The question is at which biaxial strain in the (001) plane the mean nearest-neighbour distance of TiWO5 (Amm2) reaches 1.8603 Å, within 0.0030 Å. Calculations with PBEsol in VASP 6.6.1 answer it. No settings other than -3.6, -2.4, -1.2 and 0 % were accessible to the calculations.

Starting at −2.4 %, the result is 1.8499 Å. The value so far is too low. Since stretching a crystal usually moves its atoms apart, the next setting is 0 %, which gives 1.8835 Å. A linear estimate from the last two runs puts the target near −1.7 %. The closest setting available is −1.2 %, which gives 1.8671 Å. Neither −2.4 % nor −1.2 %, adjacent among the available settings, gives a result within the tolerance, although the target of 1.8603 Å lies between them. The better of the two is −1.2 %, with 1.8671 Å. A straight line through both results meets the target at roughly −1.7 %.